Which biaxial strain in the (100) plane gives CaMgHN (I4_1md) a density of 2.43 g/cm³, within 0.01 g/cm³? Runs with PBE in ABINIT 10.8.3 are used to find it. Runs are available only at -1.5, -0.75, 0, +0.75 and +1.5 %.

Starting at +1.5 %, the calculation gives 2.37 g/cm³. The last result was too low. The next setting was chosen on the side indicated by a known effect. That effect is that stretching a crystal usually lowers its density. With 0 %, the value is 2.43 g/cm³. The target of 2.43 g/cm³ is reached within the tolerance. The search ends here after two runs.